At which share of Si replaced by Al does the maximum atomic spin moment of CuSiO3 (Pmma) reach 0.625 μB, within 0.008 μB? Calculations with rVV10 in the unnamed plane-wave code answer this. Runs could be performed at 0, 8.33, 12.5 and 25 % and at no other settings.

At 25 %, the first run yields 0.502 μB. With the first run placed at the extreme end of the range and its result too low, the search could only move in one direction. 12.5 % was therefore tried next, giving 0.626 μB. That result is within the tolerance, and no further runs were needed.